**Locating the biaxial strain in the (001) plane that sets the density of Fe2Co3Ni3 (Pmmm)**

Calculations with CHGNet 0.3.0 in the chgnet package were used to find the biaxial strain in the (001) plane at which Fe2Co3Ni3 (Pmmm) has a density of 8.606 g/cm³, within 0.010 g/cm³. No setting other than 0, +1.5, +3 and +4.5 % is accessible to the calculations.

The initial run at 0 % resulted in 8.797 g/cm³.

So far the result is too high. It is known that stretching a crystal usually lowers its density. The search therefore moves to +3 %. There the value is 8.650 g/cm³.

From the last two runs, a linear estimate puts the target at about +3.9 %. The run at the nearest setting, +4.5 %, yielded 8.603 g/cm³.

This meets the tolerance. In total, the search required three runs.

The runs described in this section are listed below in the order of execution.

| strain (%) | density (g/cm³) |
|---|---|
| 0 | 8.797 |
| 3 | 8.650 |
| 4.5 | 8.603 |